### Determination of the share of Nb replaced by Ti that gives Nb (bcc) the required density of states near the Fermi level

At which share of Nb replaced by Ti does Nb (bcc) attain a density of states near the Fermi level of 1.4 states/eV per atom, within a tolerance of 0.1 states/eV per atom? Calculations with PBE in VASP are used to answer this. The set of admissible settings is restricted to 0, 25, 50, 75 and 100 %.

The first run, at 50 %, gives 1.8 states/eV per atom. Being above the target, this result calls for a second run to show the direction of change. At 75 %, the value is 1.9 states/eV per atom. The change moved away from the target. The search therefore turns to the opposite side, at 25 %, which gives 1.6 states/eV per atom. The last step went in the right direction but not far enough, so the next run is made further on, at 0 %. It gives 1.4 states/eV per atom. The result matches the target within the tolerance, and the workflow stops after four runs.

For reference, all runs described above are summarised below in chronological order.

| share replaced (%) | DOS within 0.4 eV of the Fermi level (states/eV per atom) |
|---|---|
| 50 | 1.8 |
| 75 | 1.9 |
| 25 | 1.6 |
| 0 | 1.4 |